# Screening films that contain indium by band gap

This search covers 11 films that contain indium. The target is a band gap of 1.92 eV, within 0.08 eV. We run PBEsol in VASP 6.6.1 for one candidate at a time. For each candidate, the mean nearest-neighbour distance is known from earlier work. Here are the values.

```json
[
  {"candidate": "ScInPN(11-20)", "crystal structure": "R3m", "film": "3.8 Å", "mean nearest-neighbour distance (Å)": 2.1287},
  {"candidate": "SrAl2InSb(11-20)", "crystal structure": "P3m1", "film": "4.5 Å", "mean nearest-neighbour distance (Å)": 2.8249},
  {"candidate": "ScAl2InO6(10-10)", "crystal structure": "P-3m1", "film": "11.2 Å", "mean nearest-neighbour distance (Å)": 1.8987},
  {"candidate": "AlInTe3(0001)", "crystal structure": "R-3", "film": "19.5 Å", "mean nearest-neighbour distance (Å)": 2.7985},
  {"candidate": "InAg2Sn(010)", "crystal structure": "P2_1/m", "film": "9.8 Å", "mean nearest-neighbour distance (Å)": 2.8653},
  {"candidate": "InAlSb2(010)", "crystal structure": "Cm", "film": "8.4 Å", "mean nearest-neighbour distance (Å)": 2.7837},
  {"candidate": "InAg6Sn(111)", "crystal structure": "–", "film": "10 Å, Sn at the surface", "mean nearest-neighbour distance (Å)": 2.8987},
  {"candidate": "Cr2In(110)", "crystal structure": "I4/mmm", "film": "4.3 Å", "mean nearest-neighbour distance (Å)": 2.2929},
  {"candidate": "GaIn3As2P2(010)", "crystal structure": "Cm", "film": "10.4 Å", "mean nearest-neighbour distance (Å)": 2.4668},
  {"candidate": "In2PN(11-20)", "crystal structure": "R3m", "film": "3.8 Å", "mean nearest-neighbour distance (Å)": 2.1741},
  {"candidate": "InPd(110)", "crystal structure": "CsCl type", "film": "6.9 Å", "mean nearest-neighbour distance (Å)": 2.7604}
]
```

Earlier results for films that contain indium show a pattern. Those with a larger mean nearest-neighbour distance mostly have a smaller band gap. This guides our choice.

1. We start with SrAl2InSb(11-20). Its band gap comes out as 0.54 eV.
2. Too low. We move to a smaller mean nearest-neighbour distance and choose In2PN(11-20), whose mean nearest-neighbour distance is 2.1741 Å. The result is 1.47 eV.
3. The result is too low, so we go to a smaller mean nearest-neighbour distance. The next candidate is ScAl2InO6(10-10) (mean nearest-neighbour distance 1.8987 Å). We get 1.89 eV.

This matches the target of 1.92 eV. The search ends here.